For CdZnS2 (P6_3mc), the minimum direct gap depends on the biaxial strain in the (10-10) plane. We look for the setting that gives 3.074 eV, within 0.010 eV, using PBE0@PBE in GPAW 26.7.0. A different method, PBEsol, was used to relax the structures first. Not every setting can be computed. The runs are limited to -2, -1, 0, +1 and +2 %.

We start at 0 %. The result is 3.166 eV.

Too high. Since one run gives no direction, the next run is at -2 %, and it yields 3.182 eV.

This moved the value away from the target, so we go the other way. At +1 % the result is 3.069 eV.

That is close enough to 3.074 eV, and we can stop here.

The runs can also be interpolated. This gives about +0.95 % as the setting for exactly 3.074 eV.

The following table sums up the runs. They are listed in the same order as they were performed.

| strain (%) | minimum direct gap (eV) |
|---|---|
| 0 | 3.166 |
| -2 | 3.182 |
| 1 | 3.069 |